Tuning the strain normal to the plane of La2Cu2SnPb (P-6m2) through the biaxial strain in the (0001) plane

Using PBEsol in SIESTA, we search for the biaxial strain in the (0001) plane that gives La2Cu2SnPb (P-6m2) a strain normal to the plane of −0.9 %, within 0.2 %. At settings other than -1.6, -0.8, +0.8 and +1.6 %, no runs could be done.

The search begins at −0.8 %, and the result there is 1.0 %. Up to this point the value was too high. It is known that a crystal that is stretched in a plane usually gets thinner across it, so the search moved to +0.8 % and obtained −0.9 %. This is within the tolerance, so the search ended after two runs.